To find the share of Pd replaced by Ru at which Pd (fcc) had a linear thermal expansion coefficient at 300 K of 9.68 ×10⁻⁶/K, within 0.20 ×10⁻⁶/K, a series of PET-OMAD-S calculations was run in UPET 0.3.1. Runs were possible at 0, 25, 50, 75 and 100 % and at no intermediate or further settings.

A first run was made at 25 % and gave 11.28 ×10⁻⁶/K.

The value was too high. Since one run alone did not show which way to go, a second run followed at 75 %, giving 9.10 ×10⁻⁶/K.

Drawing a straight line through the last two results placed the target near 62 %. The closest setting available was 50 %, and it gave 10.13 ×10⁻⁶/K.

Although the target of 9.68 ×10⁻⁶/K fell between the results for the neighbouring settings 50 % and 75 %, both missed it by more than the tolerance. The best of them was 50 %, which gave 10.13 ×10⁻⁶/K. A linear estimate put the target at about 61 %.